Searching among crystals of space group Cm for a prescribed band gap

To identify which of 10 crystals of space group Cm reaches a band gap of 3.84 eV within 0.10 eV, the band gap is calculated candidate by candidate with HSE06@PBE as implemented in GPAW. The geometries used here had been obtained beforehand by relaxation with PBEsol. For all candidates the mean atomic mass is available beforehand, as given below.

```
candidate    mean atomic mass (u)
MgZn2CdSe4                  72.92
Zn3In2GeO8                  44.74
GaIn2P3                     65.38
Mg2ZnCd3O6                  45.60
Zn3CdTe4                   102.37
MgCd2HgSe4                  95.70
CaHf2ZnO4F4                 50.20
Cd4Te2SeS                  101.98
WGeO5                       48.07
W3Ge2SnO15                  50.26
```

In earlier results for crystals of space group Cm, crystals with a higher mean atomic mass were mostly found to have a smaller band gap, and this was taken into account in choosing the next candidate. The first candidate is CaHf2ZnO4F4, for which a band gap of 5.92 eV is obtained. The value is too high, and MgZn2CdSe4, having a higher mean atomic mass of 72.92 u, is therefore examined. It gives 2.24 eV. The last two results, joined by a straight line, indicate a mean atomic mass of approximately 63.04 u. The candidate closest to this, GaIn2P3 (65.38 u), gives 1.58 eV. The value for GaIn2P3 does not follow the rule of thumb and lies further from the target. Other factors besides the mean atomic mass must therefore play a role, and the search goes on. To raise the result, a crystal with a lower mean atomic mass is selected: W3Ge2SnO15 (50.26 u). Its calculation yields 3.84 eV. This crystal meets the target within the tolerance and is thus the one being looked for.